This section searches 15 crystals of space group Cmcm for a volume per atom of 33.49 Å³, with a tolerance of 1.00 Å³. We compute the volume per atom of one candidate after another with PET-OMat-S in UPET. We know the mean atomic mass of all candidates in advance, as the table below shows.

```
candidate,mean atomic mass (u)
Ta3GeN,126
Sc3Fe2Si3,41
NaVZnO4,29
CsYHgSe3,110
BaGe,105
NiB,35
LiPdSi2,42
Fe3NiB2,41
V3AsP2,48
CoHSe2,54
YAlGe,63
ScZrHf2N,101
TaNbSe5,96
MnCu2Sn,75
AlCu2,51
```

Within crystals of space group Cmcm, a crystal with a higher mean atomic mass mostly also has a larger volume per atom, according to earlier results. The choice of the next candidate rests on this. We begin with MnCu2Sn, which gives 14.98 Å³. Since the result falls short of the target, the next candidate has a higher mean atomic mass. We take CsYHgSe3 (110 u) and find 32.86 Å³. This is the crystal the search looks for, and the search ends after two runs.